The question addressed is which biaxial strain in the (001) plane brings the in-plane stress of CsGeI2Br (Pmmm) to 0.502 GPa, within 0.060 GPa. Answers are obtained from PBEsol calculations carried out in VASP. Within this study, a crystal can be evaluated at -1.6, -0.8, +0.8 and +1.6 % only.

A first calculation is made at +1.6 % and returns 0.668 GPa.

The result up to this point is too high. Given that more stretching needs more tensile stress, the setting +0.8 % is examined next. It gives 0.347 GPa. The adjacent settings +0.8 % and +1.6 % enclose the target of 0.502 GPa between their results, and no further setting lies between them. Neither result is within the tolerance. The closest result is that of +0.8 %, 0.347 GPa, and a straight line between the two reaches the target near +1.19 %.